Searching crystals of three elements for a target effective hole mass

For 9 crystals of three elements, the question is which one has an effective hole mass of 0.902 mₑ, give or take 0.080 mₑ. The effective hole mass of each candidate is calculated in turn with LDA (VWN) in FLEUR MaX-R8.1. All structures were first relaxed with r2SCAN, and these relaxed structures were used here.

Earlier calculations give the band gap for every candidate, as listed here.

| candidate | structure | band gap (eV) |
|---|---|---|
| LuSbO3 | R-3 | 2.94 |
| NbFeSb | half-Heusler | 0.51 |
| La3NbO7 | Cmcm | 2.91 |
| Sc4InN5 | R-3m | 0.38 |
| Hf2TiO6 | P-3m1 | 1.75 |
| Tl3SbBr6 | Fm-3m | 0.79 |
| Ca3ZnO4 | R-3m | 3.12 |
| Sc3In2N5 | Immm | 0.92 |
| B3Sb2As | P3m1 | 0.69 |

For crystals of three elements, earlier results suggest that the effective hole mass is mostly larger where the band gap is larger. Candidates are chosen with this in mind.

First in line is Tl3SbBr6, with an effective hole mass of 0.083 mₑ. That is too low, so a crystal with a larger band gap comes next: Sc3In2N5, with 0.92 eV. It gives 0.543 mₑ. With the result too low, Hf2TiO6 follows, having a larger band gap of 1.75 eV. It gives 0.683 mₑ. The last two results, joined by a straight line, point to a band gap near 3.05 eV. Next is Ca3ZnO4, whose band gap of 3.12 eV is the closest remaining. The result is 0.898 mₑ. Here the search is complete. This is the crystal that matches 0.902 mₑ.